At which pressure does the lattice parameter a of GaCuO2 (R-3m) reach 2.918 Å, within 0.003 Å? Calculations with PBEsol+D3 in SIESTA answer this. Calculations can be done at 0, 2.5, 5, 7.5 and 10 GPa and at no other setting.

The first run, at 0 GPa, gives 2.955 Å.

It is known that pressure usually shortens the lattice parameters. With the current value too high, the search continues at 5 GPa, which yields 2.920 Å. This agrees with 2.918 Å to within the tolerance, and the search is complete.